The task is to find which of 11 crystals of three elements comes to a Debye temperature of 280.48 K, allowing 20.00 K. The candidates are calculated with PBEsol in the unnamed plane-wave code, one at a time. The following table shows the mean nearest-neighbour distance of the candidates, which is known from earlier calculations.

```
candidate,mean nearest-neighbour distance (Å)
NbWO4 (I-4m2),1.987
VAlFe2 (Heusler),2.442
TiGaRu2 (P4/mmm),2.609
TaMoN2 (P6_3/mmc),2.184
Al3CuRu2 (P4/mmm),2.542
SrCuN (P6_3/mmc),2.348
YSc2F9 (Cmmm),2.027
TiVO4 (Pnc2),1.854
VGa3O7 (R3m),1.798
LaGa3Pt (I4mm),2.618
In2Au2Sn (P-3m1),2.815
```

Among crystals of three elements, the Debye temperature has mostly been found to decrease as the mean nearest-neighbour distance becomes larger in earlier results, so this helped decide which candidate to try next.

For the first candidate, VAlFe2, the calculated Debye temperature is 678.02 K. The result lies above the target, so In2Au2Sn is tried next, as its mean nearest-neighbour distance is larger (2.815 Å). It gives 111.43 K. A straight line through the two latest results points to a mean nearest-neighbour distance near 2.704 Å. The remaining candidate closest to this is LaGa3Pt (2.618 Å). The calculation yields 252.57 K. A linear estimate points to a mean nearest-neighbour distance of about 2.579 Å. Among the remaining crystals, TiGaRu2 is closest (2.609 Å). For it, 445.60 K is found. Since no untried candidate has a mean nearest-neighbour distance between 2.609 Å and 2.618 Å, which is where the results and the search rule place the wanted crystal, the search ends without a result. LaGa3Pt came closest, with 252.57 K.